Selection of crystals that contain antimony by volume per atom

The task is to identify which of 12 crystals that contain antimony has a volume per atom of 28.528 Å³, within 0.500 Å³. The volume per atom is calculated for one candidate at a time with MS2 in GPAW. The table below lists the known mean atomic mass for each candidate.

```
candidate             mean atomic mass (u)
GaAlSb2 (P3m1)                          85
Na3Sb (Fm-3m)                           48
VFeSb (half-Heusler)                    76
ScSb (rock salt)                        83
AlSbP2 (P-4m2)                          53
In2SbAs (P3m1)                         107
Al4Sb2AsP (I-42m)                       57
SbHF2 (P4/mmm)                          40
GaInSb2 (P-4m2)                        107
CsK2Sb (Heusler)                        83
AlGaInSb2As (Cm)                        88
Ga2SbAs (P-4m2)                         84
```

Earlier results for crystals that contain antimony show that those with a higher mean atomic mass mostly have a larger volume per atom. This guides the choice of the next candidate.

The search begins with AlSbP2. Its volume per atom is calculated as 24.469 Å³. Since the result falls short of the target, the next candidate should have a higher mean atomic mass. This is VFeSb (76 u), which gives 15.703 Å³. Contrary to the rule of thumb, the result for VFeSb is further from the target than before. This shows that the mean atomic mass is not all that matters, and the search goes on. With the result too low, a candidate with a higher mean atomic mass is selected, namely In2SbAs at 107 u. It yields 31.263 Å³. The result lies above the target, so AlGaInSb2As is taken next because of its lower mean atomic mass of 88 u. It gives 28.537 Å³. The search is therefore complete, with this crystal as the result after four runs.